This search varies the uniaxial strain along z for Mg2Sn (Fm-3m). The target is a shortest interatomic distance of 2.865 Å, give or take 0.002 Å. The calculations use LDA in the unnamed plane-wave code. The runs are limited to -3, -2.5, -2, -1.5, -1, -0.5, 0, +0.5, +1, +1.5, +2, +2.5 and +3 %.

At 0 %, the first run yields 2.886 Å.

So far the result is too high. Since stretching a crystal usually moves its atoms apart, the next run uses −0.5 %. The result is 2.881 Å.

By a linear estimate, the target lies at about −2.10 %. The next run is at −2 %, the nearest available setting. It yields 2.866 Å.

This falls within the tolerance of the target value, 2.865 Å. The search ends after three runs.

Here are the runs described above, listed in the order made.

| strain (%) | shortest distance (Å) |
|---|---|
| 0 | 2.886 |
| −0.5 | 2.881 |
| −2 | 2.866 |